# Target density: a search among crystals that contain phosphorus

Among 13 crystals that contain phosphorus, we want one whose density is 5.3 g/cm³, within 0.1 g/cm³. The density is calculated for each candidate in turn, with PET-MAD-S 1.6 in UPET 0.3.1. We already have the mean atomic mass for all candidates, as shown in the table.

| candidate | structure | mean atomic mass (u) |
|---|---|---|
| La4SbP3 | Pm-3m | 96.29 |
| LiZnPTe4 | I-4 | 87.67 |
| Al4Sb3P | Cm | 63.02 |
| AlGa3Sb2P2 | P3m1 | 67.70 |
| Cd4AsPCl2 | Pm | 78.30 |
| AlGa2P3 | P6_3mc | 43.23 |
| Al2BiP | R3m | 73.48 |
| Li2PbBiP | P4mm | 92.21 |
| SrZn2P2 | P-3m1 | 56.07 |
| Hg2GeSnAs3P | P1 | 106.03 |
| OsAsP | Pmn2_1 | 98.71 |
| CdGeP2 | R3m | 61.75 |
| Li4CuAgP2 | R3m | 32.64 |

Among crystals that contain phosphorus, those with a higher mean atomic mass mostly have a higher density as well, judging by earlier results. That shapes which candidate we try.

We start with Hg2GeSnAs3P. Its density is 6.7 g/cm³. Above target, so on to LiZnPTe4, where the mean atomic mass is lower (87.67 u). It gives 4.6 g/cm³. A straight line through the last two results puts the target at a mean atomic mass of about 93.79 u. Of the crystals left, Li2PbBiP comes nearest, at 92.21 u, and it gives 6.2 g/cm³. No hit this time. With a target of 5.3 g/cm³ and the rule we searched by, the mean atomic mass we need lies between 87.67 u and 92.21 u, and none of the untried candidates falls inside it. This is after three runs. The closest value on record is LiZnPTe4's, 4.6 g/cm³.